For Cd5HgSe6 (P-3m1), the pressure is varied until the lattice parameter a equals 3.946 Å within 0.002 Å. All runs use LDA in CP2K. Only the settings 0, 0.5, 1 and 2 GPa can be used for runs.

At 0 GPa, the first result is 3.954 Å. So far the result is too high. It is known that pressure usually shortens the lattice parameters. The next setting was therefore 0.5 GPa, which gave 3.945 Å. The target is reached within the tolerance, and the search is stopped. Exactly 3.946 Å would be expected at about 0.444 GPa, interpolating between runs.